### Searching crystals of space group I-4m2 for a chosen maximum zone-centre phonon frequency without LO shift

Among 11 crystals of space group I-4m2, one with a maximum zone-centre phonon frequency without LO shift of 135.48 cm⁻¹, within 20.00 cm⁻¹, is wanted. The calculations are done with PBEsol in VASP, candidate by candidate.

For every candidate, the mean atomic mass is already known. It is given in the following table.

| candidate | mean atomic mass (u) |
|---|---|
| GaIn2Sb3 | 110.77 |
| B3SbP2 | 36.02 |
| Al3As2N | 40.80 |
| Cd2HgTe3 | 134.70 |
| Al5Sb2P3 | 47.14 |
| Ga3SbP2 | 65.48 |
| Al3SbP2 | 44.11 |
| Ga2InB2As5 | 65.05 |
| TiAl2Ag | 52.43 |
| Mg3Hg2S5 | 63.44 |
| LaAlS3 | 52.41 |

Earlier results for crystals of space group I-4m2 show that those with a higher mean atomic mass mostly have a lower maximum zone-centre phonon frequency without LO shift. We use this to guide the choice of the next candidate.

First, we calculate Al5Sb2P3. The result is 425.02 cm⁻¹. Since the result is above the target, we look for a higher mean atomic mass. GaIn2Sb3, at 110.77 u, gives 199.97 cm⁻¹. The linear estimate from the last two results is a mean atomic mass of about 129.00 u. The closest remaining candidate is Cd2HgTe3, with 134.70 u, and it yields 147.79 cm⁻¹. This crystal is the one we were looking for, so the search ends after three runs.